For Zn2TeSe (P3m1), the strain along [0001] under uniaxial stress is sought at which the band gap comes to 1.177 eV within 0.006 eV. The runs use r2SCAN in GPAW 26.7.0. Calculations are available only at the following settings: -3.6, -2.4, -1.2 and 0 %.

A first run is made at 0 %. It gives 1.064 eV. Since the first run sat at the edge of the available settings and fell short, the next run uses -2.4 % from the remaining side. The result is 1.156 eV. Still short of the target, the next run goes further, to -3.6 %, and yields 1.180 eV. With this value inside the tolerance, the search is complete after three runs. Between the runs, an interpolated value of exactly 1.177 eV lies at about -3.45 %.